For La4FeCuO8 (Cmmm), we vary the biaxial strain in the (010) plane until the density matches 6.312 g/cm³ within 0.010 g/cm³. All runs use PET-OMat-S in UPET. The available settings are limited to -1.6, -0.8, 0, +0.8 and +1.6 %.

At 0 %, the first calculation yields 6.445 g/cm³. The current value is too high. Since stretching a crystal usually lowers its density, the next run uses +1.6 % and gives 6.310 g/cm³. The search therefore ends after two runs, since the result falls within the tolerance.